A target lattice parameter c for GaSe (R3m) and the share of Se replaced by S that yields it

The lattice parameter c of GaSe (R3m) depends on the share of Se replaced by S. We look for the share of Se replaced by S that gives 8.096 Å, within 0.010 Å. For this we run LDA calculations in CP2K. Settings in between cannot be run. The allowed settings are 0, 25, 50, 75 and 100 %.

The first setting tried is 100 %. It yields 7.833 Å. The first run sits at one end of the available settings. Its value is too low. Settings on one side remain to be tried. Next comes 75 %, with a result of 7.933 Å. By a straight line through the last two points, the target lies at about 34 %. We run at 25 %, the nearest setting. This gives 8.094 Å. This value is close enough to the target. No further runs are needed.

All runs just described are gathered in the table below. Read it from top to bottom to follow the order of the work.

| share replaced (%) | c (Å) |
|---|---|
| 100 | 7.833 |
| 75 | 7.933 |
| 25 | 8.094 |